Search among crystals of space group P4/nmm for a given volume per atom

Target: a volume per atom of 22.200 Å³ within 0.400 Å³, among 11 crystals of space group P4/nmm. Each candidate is calculated in turn with PBE in Quantum ESPRESSO.

Mean atomic mass, already known, for each candidate:

| candidate | mean atomic mass (u) |
|---|---|
| LaSbSe2O | 87 |
| LaRh2As2 | 99 |
| TiPdGe | 76 |
| TiCu | 56 |
| TaVN | 82 |
| SrZnPF | 51 |
| LaZn2GaAs | 83 |
| FeAgAs | 80 |
| YPd2Sb2 | 109 |
| SrHBr | 56 |
| Bi | 209 |

Earlier results for crystals of space group P4/nmm show that a higher mean atomic mass mostly goes with a larger volume per atom. This guides the choice of candidates. LaRh2As2 first. Its volume per atom comes out as 18.949 Å³. Since the result falls short, the next pick has a higher mean atomic mass: YPd2Sb2 at 109 u, yielding 22.555 Å³. This crystal is the one looked for, and the search ends here.